The density of LaTeO (Cmce) should come to 6.19 g/cm³ (tolerance 0.02 g/cm³). The share of La replaced by Y is varied, and each setting is calculated with SevenNet-0 in SevenNet. Runs can be done only at 0, 25, 50, 75 and 100 %.

The first setting tried is 25 %, which gives 6.42 g/cm³. With the value above target, the next run goes to 75 % to see the trend. It gives 6.20 g/cm³. Close enough to 6.19 g/cm³. Stopped after two runs.